### Screening crystals of space group Imm2 for a target density of states near the Fermi level

Which of 10 crystals of space group Imm2 has a density of states near the Fermi level of 0.618 states/eV per atom, within 0.020 states/eV per atom? To find out, the density of states near the Fermi level is calculated with LDA in FLEUR, one candidate at a time. Before these calculations, the crystal structures had been relaxed with a different method, PBEsol. For every candidate, the mean atomic mass is known in advance and given in the following table.

```
candidate  mean atomic mass (u)
IrRu3                    123.86
VNiPt                    101.57
HfTiCrN3                  53.40
Ti2VCN2                   31.12
Zr4HfCN4                  61.14
CoNi2Pt2                 113.30
Ti2MoCN2                  38.62
Ca2MgZnPd                 55.25
Al3Co                     34.97
NbCrWN3                   61.79
```

In earlier calculations on crystals of space group Imm2, a higher mean atomic mass has mostly been accompanied by a higher density of states near the Fermi level, which gives the search a sensible direction.

1. The search starts with Al3Co, which gives 0.347 states/eV per atom.
2. Being too low, the result points towards a higher mean atomic mass, so NbCrWN3 is tried next. Its mean atomic mass is 61.79 u, and it yields 0.484 states/eV per atom.
3. That is too low, so the next candidate should have a higher mean atomic mass: VNiPt, with 101.57 u. It gives 0.789 states/eV per atom.

After three runs, the search ends without a match. Judging by the results gathered so far and the rule that steered the search, the crystal we are looking for should have its mean atomic mass somewhere between 61.79 u and 101.57 u, yet none of the candidates still untried falls in that window. The nearest result came from NbCrWN3, at 0.484 states/eV per atom.